## Finding a crystal with a given isotopically pure lattice thermal conductivity at 300 K among crystals that contain sulfur

The task is to find which of 9 crystals that contain sulfur has an isotopically pure lattice thermal conductivity at 300 K of 54.9 W/(m K), within 0.7 W/(m K). For this, the isotopically pure lattice thermal conductivity at 300 K of one candidate after another is calculated with PBEsol, using VASP 6.6.1. The transverse speed of sound of each candidate is known from earlier calculations and is listed in the following table.

| candidate | structure | transverse speed of sound (km/s) |
|---|---|---|
| MgHg2S3 | I-4m2 | 1.7 |
| SiS2 | I-42d | 2.9 |
| BaS | rock salt | 2.4 |
| Li8SeS3 | Pm-3m | 3.9 |
| Ga2HgS4 | I-4 | 2.1 |
| Mg2CdS3 | I-4m2 | 2.4 |
| Be4TeS3 | P-43m | 4.1 |
| Zn2GaCuS4 | I-42m | 2.9 |
| Li6SeS2 | I4/mmm | 3.8 |

In earlier results for crystals that contain sulfur, crystals with a higher transverse speed of sound mostly showed a higher isotopically pure lattice thermal conductivity at 300 K. Candidates are therefore picked with this trend in mind.

1. The search is started with Mg2CdS3. Its isotopically pure lattice thermal conductivity at 300 K comes out as 9.8 W/(m K).
2. The value is too low. The next candidate is therefore Be4TeS3, whose transverse speed of sound of 4.1 km/s is higher, and 54.8 W/(m K) is found for it.

The crystal that was sought has thus been found.